Among 11 crystals of four elements, I searched for the one whose effective hole mass is 0.9 mₑ, with a tolerance of 0.1 mₑ. I calculated the effective hole mass for each candidate in turn using r2SCAN in VASP. Before these calculations, I had relaxed the crystal structures with PBEsol. Earlier calculations give the minimum direct gap for every candidate. I list them below.

```
candidate	structure	minimum direct gap (eV)
Rb2LiBiCl6	P4/mmm	1.879
Cs2Sn2Br3Cl3	P4mm	0.935
LaLuSc2O6	P-3m1	3.571
LaAlGa2O6	R3	3.940
ZnPbBi2O6	R3	2.236
ZrSnPb2O6	Amm2	2.759
Ge4SnTe4S	R3m	0.499
SrCaSb4O12	P-31m	3.656
Cs2TiAg2Te4	P4_2/mcm	1.441
Al2GaBN4	Pm	4.213
YScAl2N4	P4/mmm	0.888
```

Among crystals of four elements, a larger minimum direct gap mostly goes with a larger effective hole mass, according to earlier results. This helped me decide which candidate to try.

For Rb2LiBiCl6, the first candidate, I got an effective hole mass of 0.3 mₑ. The value was too low. I therefore picked ZrSnPb2O6, with a larger minimum direct gap of 2.759 eV, and got 0.7 mₑ. Using the last two results for a linear estimate, I expected the target at a minimum direct gap of about 3.199 eV. Among the remaining crystals, LaLuSc2O6 with 3.571 eV was the nearest, and its result was 1.9 mₑ. In the end, the search gave no crystal in the range I needed. My results and the search rule placed the wanted minimum direct gap between 2.759 eV and 3.571 eV, and none of the candidates still open to me has a value there. The nearest result I obtained belongs to ZrSnPb2O6, with 0.7 mₑ.